For Ta2Nb3C2N3 (Amm2), the mean nearest-neighbour distance is to reach 2.226 Å, within 0.001 Å. The biaxial strain in the (001) plane needed for this is found with PBE calculations in Quantum ESPRESSO. The available runs are limited to -1, 0, +1 and +2 %.

At 0 %, the first run gives 2.235 Å. The next run uses −1 % and gives 2.226 Å. This choice follows from the last result, which was too high, and from the fact that stretching a crystal usually moves its atoms apart. That is within the tolerance, so no further run is needed.